It is to be determined which of 12 crystals of three elements reaches a minimum direct gap of 1.9 eV, with a tolerance of 0.1 eV. The calculations are run one candidate at a time in VASP 6.6.1, with HSE03. Prior to these calculations, the structures were relaxed with PBEsol. Known values of mean atomic mass for all candidates are given in the following table.

```
candidate	mean atomic mass (u)
InI3O9 (P6_3)	49.2
AlI3O9 (P6_3)	42.4
Pb5Te4S (I4/mmm)	157.8
LiAlS2 (P3m1)	24.5
PbSb2O6 (P-31m)	60.7
GaIn3N4 (Pm)	58.8
AlIn2Sb3 (Cc)	103.7
SnSiO4 (F-43m)	35.1
Si3Ge3N8 (Pm)	29.6
ScInN2 (P4/mmm)	46.9
SrTiO3 (R3m)	36.7
Zn4Te3Se (P-4m2)	90.4
```

Previous calculations on crystals of three elements mostly show a smaller minimum direct gap for those with a higher mean atomic mass. The search was guided accordingly.

For LiAlS2, the first candidate, a minimum direct gap of 2.4 eV is calculated. With the result above the target, SrTiO3 is calculated next, as its mean atomic mass of 36.7 u is higher. This yields 3.5 eV. For SrTiO3, the value moved away from the target, contrary to the rule of thumb. The mean atomic mass is therefore not the only factor, and the search goes on. Since the value is too high, a higher mean atomic mass is looked for. Zn4Te3Se (90.4 u) is chosen and gives 1.9 eV. The search is complete at this point. The crystal sought is this one, found after three runs.